### Pressure needed to reach a target phonon-limited resistivity at 300 K for Sc (hcp)

At which pressure does the phonon-limited resistivity at 300 K of Sc (hcp) reach 57.04 μΩ cm, within 0.10 μΩ cm? Calculations with r2SCAN in the unnamed plane-wave code answer this. Runs are possible only at 0, 1.5, 3 and 4.5 GPa.

The search begins at 4.5 GPa, with a result of 54.33 μΩ cm. Starting from an extreme setting gave a value that was too low. That leaves settings on one side only, and 3 GPa comes next, with a result of 54.85 μΩ cm. Still short of the target, so the search continues to 0 GPa: 57.05 μΩ cm. The target of 57.04 μΩ cm is met within the tolerance, and the search is complete after three runs. Between the runs, an interpolation places exactly 57.04 μΩ cm at about 0.01 GPa.